This section determines the pressure at which AlBAsN (R3m) has a minimum direct gap of 1.588 eV, within 0.009 eV, using mBJ in VASP. Geometries come from an earlier relaxation with PBEsol. Calculations can only be run at 0, 2, 4 and 6 GPa.

At 0 GPa, the first run gives 1.463 eV. A value that is too low, from a first run at an extreme setting, leaves settings on one side only. Next in line was 4 GPa, which gave 1.561 eV. A straight line through the last two runs reaches the target at about 5.1 GPa. The nearest available setting is 6 GPa, which gives 1.606 eV. No setting reaches the target. The results for the neighbouring settings 4 GPa and 6 GPa lie on either side of 1.588 eV, but neither is within the tolerance. Closest is 6 GPa, at 1.606 eV. A straight line between the two results crosses 1.588 eV at about 5.2 GPa.